Finding a crystal with a chosen minimum direct gap among crystals that contain aluminium

Here we ask which of 13 crystals that contain aluminium comes within 0.10 eV of a minimum direct gap of 1.00 eV. Calculations with HSE06 in VASP 6.6.1 are run for one candidate after another. The atomic positions and cell shapes were relaxed in advance, using PBEsol. For every candidate, the mean atomic mass is known in advance and listed below.

```
candidate         mean atomic mass (u)
CaAlSiH (P3m1)                      24
Al2In2PN3 (Cm)                      45
NbAlO4 (P-4m2)                      31
Sc5AlN6 (Cm)                        28
AlGaIn2O6 (R3)                      42
Al4GaIn3O12 (R3)                    36
AlAs (Pa-3)                         51
VAlO4 (I4_1/a)                      24
ScAl2InN4 (P2/m)                    34
AlIn2Sb2P (Imm2)                    89
AlIn3As4 (Cm)                       84
Al4SbAs2P (Pmm2)                    51
SrHfAl2O6 (R32)                     42
```

We can use what earlier results tell us about crystals that contain aluminium. In these, the ones with a higher mean atomic mass mostly have a smaller minimum direct gap, and this steers the search.

Our first calculation is for Sc5AlN6, with a result of 2.76 eV.

The result is above the target. We therefore move to a higher mean atomic mass and try AlAs (51 u), which gives 0.99 eV.

With that, this crystal meets the target of 1.00 eV, and no further candidates need checking.